**Which of the films that contain iron has the maximum atomic spin moment I am after**

Target: a maximum atomic spin moment of 0.958 μB, within 0.050 μB, among 17 films that contain iron. Calculations are PBE in Quantum ESPRESSO, one candidate per run. Here is the density of states near the Fermi level of each candidate, as known from earlier work:

| candidate | crystal structure | film | DOS within 0.2 eV of the Fermi level (states/eV per atom) |
|---|---|---|---|
| Fe2Ru(100) | Fmmm | 7.2 Å | 1.36 |
| Ti2FeS4(001) | C2/m | 15.8 Å | 0.68 |
| FePd3(100) | Pmmn | 4.4 Å | 0.97 |
| Fe2Co(010) | Fmmm | 10.1 Å | 0.75 |
| FeNi(11-20) | R-3m | 8.8 Å | 1.02 |
| FeCoPd(100) | I4mm | 4.3 Å | 0.94 |
| FePt2Mo(100) | – | 9 Å, Fe at the surface | 1.03 |
| FeBC(10-10) | P6_3mc | 4.7 Å | 0.51 |
| FeNi4(100) | C2/m | 10.8 Å | 1.33 |
| FeCoNi(100) | I4mm | 6.2 Å | 1.02 |
| Fe2Ni(001) | I4/mmm | 5.6 Å | 1.02 |
| Fe2CoCu(110) | Pmmm | 4.2 Å | 1.16 |
| MgFeB4(11-20) | P6/mmm | 6.0 Å | 0.34 |
| Al2Fe5B3(001) | – | 7 Å, Al at the surface | 0.63 |
| FeNi3(100) | Pmmn | 6.1 Å | 1.18 |
| Fe3Co2Ni(110) | P4/mmm | 8.1 Å | 0.71 |
| FeCoB2(010) | P2_1/m | 7.5 Å | 0.61 |

Among films that contain iron, a higher density of states near the Fermi level has mostly gone with a larger maximum atomic spin moment in earlier results, so I let that guide the choice.

Starting with Fe2Co(010), I get a maximum atomic spin moment of 2.790 μB.

Above target. Next candidate: MgFeB4(11-20), density of states near the Fermi level 0.34 states/eV per atom, which is lower. It gives 0.933 μB.

Close enough to 0.958 μB. This is the one.